# Searching crystals that contain barium for one with a wanted mean nearest-neighbour distance

I looked for a crystal with a mean nearest-neighbour distance of 2.178 Å, within 0.060 Å, among 11 crystals that contain barium, working through them one at a time with PET-OMat-S in UPET 0.3.1. Below is a table of the candidates with their mean atomic mass, known in advance.

| candidate | structure | mean atomic mass (u) |
|---|---|---|
| BaMoO3 | cubic perovskite | 56.26 |
| BaSrTaAlO6 | F-43m | 52.89 |
| Ba2NbInO6 | P4/mmm | 57.84 |
| BaIn | CsCl type | 126.08 |
| BaCdSeO | Cmcm | 86.18 |
| BaTiAg2S4 | I222 | 66.15 |
| BaPd2As2 | C2/m | 100.00 |
| BaBiO3 | cubic perovskite | 78.86 |
| RbKBa6 | P-6m2 | 118.57 |
| BaSr2Hf4PbO12 | I4/mmm | 71.29 |
| BaCdSbF | P4/nmm | 97.62 |

Since earlier results for crystals that contain barium show that a higher mean atomic mass mostly comes with a larger mean nearest-neighbour distance, I let this guide the choice.

The first candidate was BaCdSbF, with a mean nearest-neighbour distance of 2.847 Å. To bring the value down, the next candidate needed a lower mean atomic mass, so I took BaSr2Hf4PbO12 (71.29 u), which gave 2.240 Å. The last two results, joined by a straight line, point to a mean atomic mass of about 68.60 u. Among the remaining crystals BaTiAg2S4 is closest, with 66.15 u, and it gave 2.462 Å. The rule of thumb failed for BaTiAg2S4, whose result lay further from the target, so the mean atomic mass alone does not settle it. The search continued from that point. Being too high, the result pointed to a crystal with a lower mean atomic mass. That was BaMoO3, at 56.26 u, with a result of 2.239 Å. From a straight line through the last two results I estimated a mean atomic mass of about 53.55 u, and BaSrTaAlO6, at 52.89 u, was the closest one still untried. Its result was 2.141 Å. This time the result was 2.141 Å for BaSrTaAlO6, close enough to 2.178 Å, and five runs had been enough.